The aim is a volume per atom of 23.6 Å³ for Al5GaAs6 (Pmm2), within 0.1 Å³, by changing the pressure. Each setting was calculated with PET-OMat-S, using UPET. Keep in mind that we can only run the calculations at 0, 0.5, 1 and 2 GPa, so the answer has to be one of those settings.

Starting at 0.5 GPa, the value is 23.4 Å³. The current result is too low, and pressure lowers the volume per atom. Putting those two together, the next setting to try was 0 GPa. It gave 23.6 Å³. Since this is within the tolerance, the search is finished, with two runs in total.